**MgO (rock salt): adjusting share of Mg replaced by Zn to reach a chosen lattice parameter a**

Using revPBE in Quantum ESPRESSO, we look for the share of Mg replaced by Zn at which the lattice parameter a of MgO (rock salt) comes to 4.328 Å, with a tolerance of 0.004 Å. Only the settings 0, 25, 50, 75 and 100 % are open to us for calculations.

At 75 %, our first run yields 4.343 Å. Because the result is too high and one run gives no direction, we add a run at 25 %, which yields 4.307 Å. We fit a straight line to the last two runs and find the target at roughly 54 %. Running at 50 %, the nearest available setting, gives 4.326 Å. The result falls within the tolerance, so no further run is needed.